At which strain along [11-20] under uniaxial stress does the density of La2SnPbO6 (R-3) reach 7.04 g/cm³? We allow a tolerance of 0.01 g/cm³ and find the answer with PBE calculations in VASP 6.6.1. To answer this, we work with a short list of settings: -1.2, 0, +1.2 and +2.4 %. No other settings can be used for the runs.

Our first calculation is at 0 %, and the result is 7.01 g/cm³. At this point the result is too low. Here a basic fact helps us: stretching a crystal usually lowers its density. Following it, we choose -1.2 % for the next run and obtain 7.04 g/cm³. That result lies within the tolerance, and we can stop here. The search took two runs.